**Crystals of three elements screened for a wanted band gap**

The aim was to find, among 8 crystals of three elements, a crystal with a band gap of 1.8 eV within 0.1 eV. Calculations used LDA in the unnamed plane-wave code, one candidate after another.

For each candidate, the volume per atom is known from earlier calculations, as shown in the following table.

| candidate | volume per atom (Å³) |
|---|---|
| Rb2PdC2 (P-3m1) | 24.36 |
| Ga3AlN4 (Cm) | 10.84 |
| MgAl2C2 (P-3m1) | 11.07 |
| Ga3AlAs4 (P-43m) | 22.07 |
| Sc2BC2 (I4/mmm) | 11.22 |
| CsSnBr3 (cubic perovskite) | 36.36 |
| LaAuSb2 (P4/nmm) | 24.73 |
| YPd2P2 (I4/mmm) | 15.68 |

Among crystals of three elements, a larger volume per atom mostly goes with a smaller band gap, according to earlier results. This trend guided the search. The first calculation, for Ga3AlAs4, gives 0.8 eV. To raise the result, we chose Sc2BC2, whose volume per atom is smaller (11.22 Å³). This gives 0.0 eV. The result for Sc2BC2 runs against the expected trend. So the volume per atom does not fully determine the outcome. To raise the result, we chose Ga3AlN4, whose volume per atom is smaller (10.84 Å³). This gives 2.5 eV. The result exceeds the target. MgAl2C2, with its larger volume per atom of 11.07 Å³, gives 1.8 eV. It is therefore the crystal we were looking for. The search took four runs.